The question here is which pressure sets the band gap of AlB3N4 (Pmm2) to 3.857 eV, within 0.010 eV, and we answer it with HSE06@PBE calculations in GPAW 26.7.0. The crystal structures come from an earlier relaxation with PBE+D3(BJ). Calculations are possible at 0, 0.5, 1, 1.5 and 2 GPa and at no intermediate or further settings.

At 2 GPa, the first run yields 3.660 eV. A first result below the target at the outermost setting leaves only one direction open. The search therefore turns to 1.5 GPa and finds 3.718 eV. A linear estimate from the last two runs places the target near 0.30 GPa. We run at 0.5 GPa, the closest setting available, and obtain 3.856 eV. With this value inside the tolerance, no further run is needed.